### Tuning the lattice parameter a of InN (zinc blende) by share of In replaced by Ga

We seek the share of In replaced by Ga that brings the lattice parameter a of InN (zinc blende) to 4.7310 Å. The tolerance is 0.0300 Å. Calculations use r2SCAN in the unnamed plane-wave code. Calculations are available only at 0, 25, 50, 75 and 100 %.

We start at 100 %. This gives 4.4979 Å.

The search began at an end of the available settings. That result falls short of the target. The next candidate is 50 %, on the only side left. It yields 4.7461 Å. It matches the target of 4.7310 Å within the tolerance. No further runs are needed.